**Screening films with (110) faces that contain platinum for a given maximum atomic spin moment**

Among 10 films with (110) faces that contain platinum, which reaches a maximum atomic spin moment of 3.2 μB to within 0.1 μB? Calculations with SIESTA 5.4.2 at the PBEsol level, one crystal at a time, decide it. These calculations use structures relaxed with PBE. Each candidate's density of states near the Fermi level, from earlier calculations:

```
candidate	crystal structure	film	DOS within 0.2 eV of the Fermi level (states/eV per atom)
NiPt(110)	–	12 Å, Pt at the surface	1.57
Al2CoPtRu2(110)	P4mm	8.2 Å	1.02
FeNi3Pt2(110)	–	12 Å, Fe at the surface	1.31
MnPtSb(110)	half-Heusler	8.8 Å	0.40
Co2PdPt(110)	Pmmm	8.7 Å	1.28
Fe3Pd2Pt(110)	P4/mmm	7.7 Å	1.01
Ni3CuPt2(110)	–	12 Å, Cu at the surface	1.53
Ni3Pt2Si(110)	–	12 Å, Si at the surface	1.19
CoCuAuPt(110)	Pmm2	4.4 Å	1.08
MnGaFePt(110)	F-43m	8.5 Å	1.10
```

For films with (110) faces that contain platinum, earlier results mostly pair a higher density of states near the Fermi level with a smaller maximum atomic spin moment, and this guides the search.

1. First up is Co2PdPt(110): 2.0 μB.
2. Too low. Next is Fe3Pd2Pt(110), with the lower density of states near the Fermi level of 1.01 states/eV per atom, giving 3.3 μB.

The result is within tolerance, so this is the crystal sought, and the search ends after two runs.